This search looks for the pressure that gives ScZnTlC2 (P-4m2) a density of 7.0 g/cm³, with a tolerance of 0.1 g/cm³. All runs use PBE in VASP 6.6.1. Runs are available only at 0, 5, 10, 15 and 20 GPa.

Starting at 0 GPa gives a value of 6.5 g/cm³. So far the value was too low. The next setting, 5 GPa, lies on the side indicated by the fact that pressure raises the density. Its result was 7.0 g/cm³. The value is close enough to the target, so no further run is needed. The search took two runs.